SiSnPb4 (P3m1): setting the volume per atom by pressure

The goal is the pressure at which SiSnPb4 (P3m1) has a volume per atom of 33.17 Å³, to within 0.20 Å³. Runs use PET-MAD-S 1.6 in UPET. Runs are restricted to 0, 1.5, 3 and 4.5 GPa, and no other settings can be requested.

At 0 GPa, the calculation gives 36.41 Å³. The current result is too high, and pressure lowers the volume per atom. The search therefore moves to 3 GPa and obtains 33.99 Å³. A straight line through the last two runs reaches the target at about 4.0 GPa. The nearest available setting is 4.5 GPa, which gives 33.05 Å³. This meets the target of 33.17 Å³ within tolerance, and the search ends after three runs in total.